### Locating a target density for NdPt5 (P6/mmm) by varying the strain along [0001] under uniaxial stress

Calculations with SevenNet, using SevenNet-l3i5, are employed to determine the strain along [0001] under uniaxial stress at which the density of NdPt5 (P6/mmm) equals 16.36 g/cm³ to within 0.01 g/cm³. Calculations are, however, available only at -1, 0, +1 and +2 %, so the answer must be drawn from these settings alone.

Starting at 0 %, one obtains 16.42 g/cm³. It is known that stretching a crystal usually lowers its density. As the result obtained so far is too high, the search moves accordingly to +1 %, where the value is 16.36 g/cm³. The result lies within the tolerance, so no further runs are needed.